We look for the strain along [100] under uniaxial stress that gives BaAgSeF (P4/nmm) a mean nearest-neighbour distance of 2.7085 Å, to within 0.0006 Å, using r2SCAN in the unnamed code. The setup allows runs at 0, +1, +2 and +3 % and at no other settings.

The run at 0 % gives 2.7120 Å. Since the first run already uses an extreme setting and its value is too high, the search can only move one way. +2 % is next and gives 2.7041 Å. From the last two runs a straight line gives roughly +0.9 %. We take +1 % as the nearest setting. Result: 2.7083 Å. That lies close enough to 2.7085 Å, and the search ends after three runs.